This search determines the biaxial strain in the (001) plane that gives TiO2 (P4_2/mnm) a maximum zone-centre phonon frequency without LO shift of 776 cm⁻¹ within 2 cm⁻¹. Each run is a PBEsol calculation in the unnamed plane-wave code. Results can be obtained for -1, -0.5, 0, +0.5 and +1 %, and for no setting in between or beyond.

Starting at 0 %, the result is 795 cm⁻¹.

A second run at +0.5 % is needed to establish the direction, since the first value is too high. It gives 786 cm⁻¹.

A straight line through the last two runs reaches the target at about +1.06 %. The nearest available setting is +1 %, which gives 777 cm⁻¹.

This meets the target within the tolerance. The search ends after three runs.

The table below lists all runs described above in the order they were performed.

```
strain (%)  max. phonon at Γ, no LO shift (cm⁻¹)
0                                            795
0.5                                          786
1                                            777
```